Target: a mean nearest-neighbour distance of 2.063 Å for Ta2NbN3 (P3), within 0.001 Å, reached by adjusting the strain along [11-20] under uniaxial stress. Each run is a PBEsol calculation in VASP. Runs are restricted to the settings -2.4, -1.6, -0.8 and 0 %.

At -1.6 %, the first result is 2.067 Å. The value so far is too high. Since stretching a crystal usually moves its atoms apart, -2.4 % was run next. It gave 2.063 Å. With this, the target of 2.063 Å is matched within the tolerance. The search ends here.